Which of 12 calcium-doped crystals has a change in volume per atom of 3.318 %, within 0.200 %? I calculated the change in volume per atom with r2SCAN+rVV10 in the unnamed code, one candidate at a time. Values of the distance to the site's neighbours from earlier calculations are available for all candidates. They are listed here.

| candidate | crystal structure | defect | mean distance to neighbours (Å) |
|---|---|---|---|
| YScGaN3 | P3m1 | Ca-doped, cell of 24 atoms | 2.3701 |
| PbTe | rock salt | Ca-doped, cell of 32 atoms | 3.2094 |
| Cu2ZnSnS4 | I-4 | Ca-doped, cell of 32 atoms | 2.6485 |
| Ba4Zr3O10 | I4/mmm | Ca-doped, cell of 34 atoms | 2.7659 |
| LiO | P6_3/mmc | Ca-doped, cell of 72 atoms | 2.2394 |
| YB4 | P4/mbm | Ca-doped, cell of 40 atoms | 2.8206 |
| WSi2 | I4/mmm | Ca-doped, cell of 27 atoms | 2.7148 |
| Mg2AlAgS4 | I-42m | Ca-doped, cell of 64 atoms | 2.6584 |
| Hf3N4 | I-43d | Ca-doped, cell of 28 atoms | 2.4193 |
| SrCl2 | fluorite | Ca-doped, cell of 48 atoms | 2.9318 |
| YTaO4 | C2/c | Ca-doped, cell of 24 atoms | 2.4084 |
| ZnS | P6_3mc | Ca-doped, cell of 32 atoms | 2.5937 |

I relied on a trend seen in earlier results for calcium-doped crystals: where the distance to the site's neighbours is larger, the change in volume per atom mostly falls.

A first run for Ca-doped Ba4Zr3O10 gives -1.639 %.

That is too low, so I turned next to a crystal with a smaller distance to the site's neighbours: Ca-doped YScGaN3, whose distance to the site's neighbours is 2.3701 Å. It gives 2.257 %.

A straight line through the last two results puts the target at a distance to the site's neighbours of about 2.2623 Å. Of the remaining candidates, Ca-doped LiO comes nearest, at 2.2394 Å. It gives 3.428 %.

This is the crystal sought, with a value that matches 3.318 % within the tolerance.